In this example we search for a value of the biaxial strain in the (0001) plane. At that value, the strain normal to the plane of ZrPCl (P3m1) should be 0.5 %, give or take 0.1 %. We use PBE+D3(BJ) in GPAW 26.7.0 for every run. Only the following settings can be chosen for a run: -2.4, -1.2, +1.2 and +2.4 %.

We begin at +2.4 %. The first run gives -1.1 %. The current value is too low. Here the physics helps, since a crystal that is stretched in a plane usually gets thinner across it. The next setting is therefore -1.2 %. It gives 0.5 %. This value lies within the tolerance. The search ends after two runs.